This entry searches for the biaxial strain in the (10-10) plane at which LuCuSn (P6_3mc) has a density of 10.03 g/cm³, within 0.02 g/cm³. All runs use vdW-DF-C09 in SIESTA. Runs are available only at -1.6, -0.8, 0, +0.8 and +1.6 %.

The first run is at +0.8 %. It gives 9.83 g/cm³. The value so far is too low. Since stretching a crystal usually lowers its density, the next setting is -0.8 %. It gives 10.04 g/cm³. That is close enough to 10.03 g/cm³. Search done after two runs.